Target: an effective electron mass of 0.25 mₑ, with a tolerance of 0.03 mₑ, from a pool of 14 crystals of four elements. We calculate candidates one by one with LDA in GPAW. The crystal structures were relaxed beforehand with r2SCAN, a different method from the one used here.

Earlier calculations provide the band gap for every candidate, listed in the following table.

| candidate | band gap (eV) |
|---|---|
| Li2ScSbS4 (C2/m) | 1.062 |
| TaNb2VO10 (Pm) | 0.950 |
| Mg3ZnCd4O8 (P1) | 0.709 |
| BaHfP2O8 (P-3m1) | 4.366 |
| Ge2BiSbS5 (Cm) | 0.470 |
| KHf2BiO6 (I-42m) | 2.300 |
| Rb2CuSbCl6 (Fm-3m) | 0.574 |
| Be3HgSe2S2 (Pmm2) | 1.351 |
| LiMg4B3N6 (Im-3m) | 1.291 |
| ZnCd2SeS2 (Imm2) | 0.821 |
| Si2GeSnO8 (P-1) | 2.534 |
| Sc3Al2InN6 (C2) | 1.212 |
| Sr2HfPbO6 (P4/mmm) | 0.754 |
| Ge3Sb2Te3Se3 (Cm) | 0.399 |

For crystals of four elements, earlier results point to a pattern: when the band gap is larger, the effective electron mass is mostly larger as well. We choose candidates with that in mind.

1. The first candidate is BaHfP2O8, and its effective electron mass comes out as 0.67 mₑ.
2. Above the target, so a smaller band gap is next: Si2GeSnO8 with 2.534 eV. Result: 0.33 mₑ.
3. From the last two results, a straight line gives a band gap of about 2.103 eV. Closest among the rest is KHf2BiO6 at 2.300 eV, which gives 0.47 mₑ.
4. That run for KHf2BiO6 moved away from the target. Band gap does not settle it by itself, and we carry on. Since that is too high, we choose Be3HgSe2S2, with a smaller band gap of 1.351 eV, and obtain 0.24 mₑ.

The search stops with this crystal, since it is the one we were looking for.